### Finding a crystal with a given band gap among crystals that contain magnesium

The task is to find, among 14 crystals that contain magnesium, one with a band gap of 0.5 eV to within 0.1 eV. I run AM05 in Quantum ESPRESSO for one candidate after another. For every candidate, the mean atomic mass is known in advance and given below.

| candidate | structure | mean atomic mass (u) |
|---|---|---|
| La2MgO4 | I4/mmm | 52.3 |
| MgO | rock salt | 20.2 |
| MgZn2BeTe4 | P3m1 | 84.3 |
| MgSe | rock salt | 51.6 |
| MgS | rock salt | 28.2 |
| MgZn2O3 | I-4m2 | 33.8 |
| MgTe | rock salt | 76.0 |
| Mg2Hg2SeS3 | P3m1 | 78.1 |
| Mg2GeO4 | spinel | 26.5 |
| SrMgMoPbO6 | I-4 | 51.1 |
| MgZnO2 | P4/mmm | 30.4 |
| MgHf3N4 | Pm-3m | 77.0 |
| LiMgOs2O6 | R32 | 50.8 |
| Mg3HgSeS3 | P3m1 | 56.1 |

Earlier results for crystals that contain magnesium show that those with a higher mean atomic mass mostly have a smaller value of band gap. I use this to choose the next candidate.

The first candidate is SrMgMoPbO6, with a band gap of 2.1 eV. That is too high, so I take a crystal with a higher mean atomic mass next: Mg2Hg2SeS3, whose mean atomic mass is 78.1 u. It gives 0.5 eV. With this crystal the search is complete after two runs.